Which of these 13 crystals that contain lithium has a shear modulus of 48.0 GPa, give or take 2.0 GPa? We go through them one by one, computing the shear modulus with PET-MAD-S 1.6 in UPET 0.3.1.

Here is the mean nearest-neighbour distance for each candidate, taken from earlier calculations:

| candidate | structure | mean nearest-neighbour distance (Å) |
|---|---|---|
| Na4LiH5 | I4/mmm | 2.226 |
| Li2NbVO6 | R3 | 1.837 |
| Li3Ag | Fm-3m | 2.779 |
| Li3Al2Bi2 | C2/m | 2.809 |
| Li2HCl | R-3m | 2.320 |
| Na5Li | P-3m1 | 3.499 |
| Li8GeO6 | P6_3cm | 1.875 |
| Na3LiAgBr2Cl3 | Imm2 | 2.771 |
| LiZnN | P-43m | 2.127 |
| Li2AlAg | Heusler | 2.710 |
| Li2Pd2PtSN8 | C2/m | 1.880 |
| CaLiY6 | P-6m2 | 3.568 |
| LiCdAu2Pt4 | Pmmm | 2.780 |

What guides the choice is a trend in earlier results for crystals that contain lithium: where the mean nearest-neighbour distance is larger, the shear modulus is mostly lower.

1. The first candidate is Na4LiH5, with a shear modulus of 23.1 GPa.
2. Since that is too low, Li2NbVO6, with a smaller mean nearest-neighbour distance of 1.837 Å, is next. Result: 49.1 GPa.

That settles it: this crystal is the one we were looking for.